I search 12 crystals of space group R-3m that contain sulfur for an elastic constant C33 of 67 GPa ± 3 GPa, calculating one candidate after another with PBEsol in the unnamed plane-wave code. For each candidate, the mean nearest-neighbour distance is already known from earlier calculations:

```
candidate   mean nearest-neighbour distance (Å)
Mg3Sn2S2                                   2.63
Sn2TeS3                                    2.64
CrAuS2                                     2.48
CoNiS2                                     2.12
Sn8Te4SeS3                                 2.96
CsLaS2                                     3.04
Cd2SeS                                     2.75
SnPb6S7                                    2.93
Pb8Te4SeS3                                 3.04
CsLuS2                                     2.87
Ge8Te4SeS3                                 2.78
Sc3S2                                      2.55
```

I rely on a trend from earlier results for crystals of space group R-3m that contain sulfur: those whose mean nearest-neighbour distance is larger mostly have an elastic constant C33 that is lower.

1. The search begins with Ge8Te4SeS3, with an elastic constant C33 of 96 GPa.
2. That is too high, so I turn to a crystal with a larger mean nearest-neighbour distance: CsLuS2, at 2.87 Å. It gives 101 GPa.
3. CsLuS2 moved the result further from the target, so the mean nearest-neighbour distance alone is not a reliable guide. The next candidate, Sn8Te4SeS3, has a larger mean nearest-neighbour distance (2.96 Å), as the last result was too high. It gives 73 GPa.
4. Above the target, so the next candidate should have a larger mean nearest-neighbour distance. CsLaS2, at 3.04 Å, gives 68 GPa.

This meets the target: CsLaS2, with 68 GPa. I needed four runs.